Which of 16 crystals of space group R3m that contain sulfur has a volume per atom of 15.51 Å³, within 0.50 Å³, was determined by calculating the volume per atom of the candidates one by one with PBE in GPAW. For each candidate, the mean atomic mass is already known and is given in the table below.

\begin{tabular}{lr}
\hline
candidate & mean atomic mass (u) \\
\hline
AlAuTeS & 95.9 \\
Sc2CS & 33.5 \\
MgCr4S8 & 37.6 \\
LiGaS2 & 35.2 \\
NaScTeS & 56.9 \\
GaCuS2 & 49.3 \\
LiBS2 & 20.5 \\
GaAuTeS & 106.6 \\
CdHgTeS & 118.2 \\
GaAuSeS & 94.4 \\
InAuTeS & 117.9 \\
MgPbS2 & 73.9 \\
Sn4Se3S5 & 72.7 \\
Rb3KSeS4 & 55.9 \\
Pt3Sn2TeS & 140.3 \\
CdPbS2 & 95.9 \\
\hline
\end{tabular}

Earlier results for crystals of space group R3m that contain sulfur show that those with a higher mean atomic mass mostly have a larger volume per atom. This trend was used to guide the choice of candidates.

1. For Sn4Se3S5, the first candidate, the volume per atom was calculated as 25.71 Å³.
2. The value being above the target, the next candidate was LiBS2, which has a lower mean atomic mass (20.5 u). It gave 15.40 Å³.

After two runs, LiBS2 was identified as meeting the target of 15.51 Å³, with 15.40 Å³.